# A crystal with the wanted longitudinal speed of sound among crystals of two elements

Which of these 11 crystals of two elements has a longitudinal speed of sound of 3.21 km/s, within 0.10 km/s? The longitudinal speed of sound is calculated with MACE-MPA-0 in MACE, one candidate at a time.

The table below lists the mean nearest-neighbour distance of each candidate, as found in earlier calculations.

```
candidate     structure  mean nearest-neighbour distance (Å)
NiRu5             P-6m2                               2.6176
La4Sn3            I-43d                               3.2685
CsBi2       cubic Laves                               3.6633
CuRu3             P-6m2                               2.6439
Al2Pt      antifluorite                               2.5689
Ge5Sn3            P-43m                               2.5612
PdS           rock salt                               2.5321
SiGe           wurtzite                               2.4175
ZrO2               Pbca                               2.0805
Cd3Pd        Cu3Au type                               3.0110
Ge2O3            P2_1/c                               1.9225
```

Since earlier results for crystals of two elements show a larger mean nearest-neighbour distance mostly going with a lower longitudinal speed of sound, the search follows that pattern when choosing candidates. The first candidate is ZrO2, with a longitudinal speed of sound of 7.04 km/s. The result is above the target, so the next candidate should have a larger mean nearest-neighbour distance. La4Sn3, with 3.2685 Å, comes out at 3.27 km/s. That fits, so the search stops with this crystal.